Screening crystals of space group P3m1 that contain phosphorus for a target estimated Vickers hardness

This entry searches 11 crystals of space group P3m1 that contain phosphorus for an estimated Vickers hardness of 6.18 GPa within 0.10 GPa, calculating one candidate at a time by PET-MAD-S 1.6+D3(BJ) in UPET 0.3.1.

Earlier calculations give the following values of mean nearest-neighbour distance for the candidates.

| candidate | mean nearest-neighbour distance (Å) |
|---|---|
| AlGa2P3 | 2.351 |
| Al2PN | 2.015 |
| GaAlP2 | 2.354 |
| In6As5P | 2.607 |
| Al6As5P | 2.425 |
| Al3As2P | 2.403 |
| Al2InP2N | 2.240 |
| AlInAsP | 2.466 |
| Ga3As2P | 2.395 |
| AlGaInP3 | 2.382 |
| Al2InAsP2 | 2.395 |

Earlier results for crystals of space group P3m1 that contain phosphorus show that those with a larger mean nearest-neighbour distance mostly have a lower estimated Vickers hardness, and I use this to guide the choice. Beginning with GaAlP2, I get 7.46 GPa. Since the result lies above the target, I choose a candidate with a larger mean nearest-neighbour distance. It is AlInAsP (2.466 Å), and the result is 5.00 GPa. Drawing a straight line through the two latest results, I expect the target at a mean nearest-neighbour distance of roughly 2.412 Å. Among those left, Al3As2P, at 2.403 Å, is nearest, and I obtain 6.38 GPa. On a straight line through the last two results the target lies at a mean nearest-neighbour distance of about 2.412 Å, so I go to Al6As5P, which comes nearest among the rest at 2.425 Å. It yields 6.25 GPa. With 6.25 GPa, Al6As5P meets the target of 6.18 GPa. The search took four runs.